For AlGaIn2O6 (R3), I want to know at which biaxial strain in the (0001) plane the density equals 6.529 g/cm³ to within 0.010 g/cm³. I run VASP with PBEsol at a series of settings to find out. I can only run calculations at the following settings: -1.2, 0, +1.2 and +2.4 %.

My first calculation was at 0 %. The result is 6.440 g/cm³. The value so far was too low. Since stretching a crystal usually lowers its density, I moved to −1.2 %, on the side this points to, and obtained 6.527 g/cm³. With that, the target of 6.529 g/cm³ is met within the tolerance, after two runs in total.